Calculations with PBE in VASP 6.6.1, done one candidate at a time, are used to find which of 12 crystals of space group P3m1 that contain oxygen has a refractive index of 2.05 within 0.03.

The table lists the minimum direct gap for each candidate, known from earlier calculations.

<table>
<tr><th>candidate</th><th>minimum direct gap (eV)</th></tr>
<tr><td>BaSr2Ti2SnO9</td><td>2.55</td></tr>
<tr><td>LaLuSO2</td><td>2.77</td></tr>
<tr><td>Ti3CO8</td><td>2.67</td></tr>
<tr><td>ZrHfGeO6</td><td>2.25</td></tr>
<tr><td>LiYSeO</td><td>1.84</td></tr>
<tr><td>SrCeO3</td><td>1.91</td></tr>
<tr><td>LiAlO2</td><td>2.00</td></tr>
<tr><td>YAlO3</td><td>2.88</td></tr>
<tr><td>LiYSO</td><td>2.62</td></tr>
<tr><td>MgZn2GeO4</td><td>1.36</td></tr>
<tr><td>Ba2SrTi3O9</td><td>2.62</td></tr>
<tr><td>CuScO2</td><td>1.37</td></tr>
</table>

Within crystals of space group P3m1 that contain oxygen, earlier results link a larger minimum direct gap to a lower refractive index in most cases, which guides the choice of candidates.

1. Starting with MgZn2GeO4 gives 2.30.
2. Since the result exceeds the target, SrCeO3 follows, its minimum direct gap being larger at 1.91 eV. The result is 2.39.
3. The rule of thumb fails for SrCeO3, whose result moved away from the target. The search continues with this in mind, as minimum direct gap is not all that matters. With the result too high, LiYSO is chosen for its larger minimum direct gap of 2.62 eV. It returns 2.11.
4. A straight line through the last two results puts the target at a minimum direct gap of about 2.77 eV. Of the remaining candidates, LaLuSO2 comes nearest (2.77 eV) and gives 2.04.

Here the crystal that was looked for is found, and no further candidates are needed.